# Selecting among crystals that contain nitrogen by estimated Vickers hardness

Calculations with SevenNet at the SevenNet-0 level are applied to 12 crystals that contain nitrogen, one at a time, to find a crystal whose estimated Vickers hardness is 10.22 GPa within 0.30 GPa.

The bulk modulus of each candidate is known from earlier calculations and is listed in the following table.

```
candidate             bulk modulus (GPa)
GaInAsN (I2_12_12_1)               62.06
GaN (zinc blende)                 183.44
AlGaInN3 (P3m1)                   162.87
Al5AsP2N2 (R3m)                    93.52
Ga6P5N (C222)                      71.61
AlGa3In2N6 (P1)                   162.81
AlGa9In2N12 (Cm)                  170.76
Sn3N4 (P6_3/m)                    102.66
AlGa2In3N6 (Cm)                   150.17
Al3AsN2 (P3m1)                    121.00
Ga4PN3 (P-43m)                     89.04
B2PN (I-42d)                      169.65
```

Since earlier results for crystals that contain nitrogen show that those with a higher bulk modulus mostly have a higher estimated Vickers hardness, the bulk modulus of each candidate offered a guide to where its estimated Vickers hardness would lie.

1. The first calculation, for GaInAsN, returns 2.75 GPa.
2. As the result falls short of the target, the search turns to a crystal with a higher bulk modulus, namely AlGa2In3N6 (150.17 GPa), and obtains 10.02 GPa.

This value matches the target of 10.22 GPa within the tolerance, so this crystal is the one sought.